The aim of this search is to find the share of Ni replaced by Pt at which the density of Hf2CoNi3Si4 (Cm) reaches 10.194 g/cm³, within 0.200 g/cm³. Each setting is checked by a calculation with PBEsol in the unnamed code. Calculations are limited to a fixed set of settings, namely 0, 33.3, 66.7 and 100 %.

The search begins at 100 %, where the calculation gives 12.351 g/cm³.
With the starting setting at the edge of what is available and its result above the target, the search can only proceed in one direction. It moves to 66.7 %, where the calculation returns 11.289 g/cm³.
A linear estimate based on the last two runs gives about 32 %, and the run at the nearest available setting, 33.3 %, results in 10.129 g/cm³.
This result lies within the tolerance around the target of 10.194 g/cm³, so the search stops here after three runs.